A search was made for the biaxial strain in the (11-20) plane that brought the volume per atom of KSrCO3F (P-6m2) to 16.18 Å³, within 0.03 Å³, using calculations with PET-MAD-S 1.6 in UPET. Only the settings 0, +1, +2 and +3 % were accessible to the calculations.

At 0 %, the initial calculation yielded 15.98 Å³.

The current value was too low, and because stretching a crystal usually gives it more volume, the search turned to the side this implied. At +1 % the result was 16.20 Å³.

The search was completed at +1 %, where the value of 16.20 Å³ met the target.